Here the question is which of 14 crystals that contain phosphorus gives an elastic constant C11 of 139 GPa. A deviation of 7 GPa is allowed. The elastic constant C11 is calculated candidate by candidate, using SevenNet-0 in SevenNet. Earlier calculations give the formation energy of each candidate. The table lists them.

```
candidate,structure,formation energy (eV/atom)
Fe4SbP,P4mm,-0.183
AlGaInP3,P3m1,-0.406
ZrIrP2,P4/nmm,-0.911
Pb3BPO3,P6_3/mmc,-1.149
Al2Ga5Sb4P3,R3m,-0.247
Ga2CuPSe2,I-4m2,-0.469
In5Sb3P2,I-4m2,-0.115
TaNbMoP3,R3,-0.824
Cu2PF,P-4m2,-0.517
Al2PN,R-3m,-0.531
Zr4HfP3C2,R-3m,-1.168
BaFe2AsP,I4mm,-0.748
Co4GeP,P-6m2,-0.218
Al5AsP4,I-4m2,-0.618
```

Earlier results cover crystals that contain phosphorus. In them, the elastic constant C11 is mostly lower where the formation energy is higher. This helps decide which candidate to try.

The first calculation is for TaNbMoP3. It gives an elastic constant C11 of 234 GPa.

That is too high. So the next crystal should have a higher formation energy. The choice is AlGaInP3, with a formation energy of −0.406 eV/atom. It gives 112 GPa.

Draw a straight line through the last two results. It reaches the target near a formation energy of −0.499 eV/atom. The closest remaining candidate is Cu2PF, with −0.517 eV/atom. Its result is 115 GPa.

The value is too low. The next crystal, Al5AsP4, has a lower formation energy: −0.618 eV/atom. It gives 133 GPa.

This is the crystal we were looking for.